Adjusting share of Th replaced by Sc to reach a chosen longitudinal speed of sound for Th (fcc)

The question is at what share of Th replaced by Sc the longitudinal speed of sound of Th (fcc) reaches 5.0 km/s, to within 0.1 km/s. It is answered by calculations with r2SCAN in VASP. We can run at 25, 50, 75 and 100 % and at no other settings.

The first run, at 75 %, gives 4.1 km/s.

The value is below the target. With only one point the direction is unknown, so we try 50 %, which gives 3.4 km/s.

Wrong direction. Going to the other side, at 100 %, gives 5.0 km/s.

This meets the target of 5.0 km/s to within the tolerance, and the search ends.